The aim is the biaxial strain in the (0001) plane at which the mean nearest-neighbour distance of Cd2HgSeS2 (P3m1) comes to 2.5339 Å, within 0.0020 Å. The runs use Stillinger-Weber in LAMMPS. The accessible settings are limited to -2.4, -1.6, -0.8 and 0 %.

A first calculation at 0 % returns 2.5431 Å. It is known that stretching a crystal usually moves its atoms apart. The value so far is too high, so the search continues with -0.8 %, which yields 2.5388 Å.

A straight line through the last two runs reaches the target at about -1.71 %. The nearest available setting, -1.6 %, gives 2.5312 Å. The settings -1.6 % and -0.8 % are neighbours, and the target of 2.5339 Å falls between their results. Neither is within tolerance. The best available is -1.6 %, with 2.5312 Å. Interpolation between the two suggests about -1.32 %.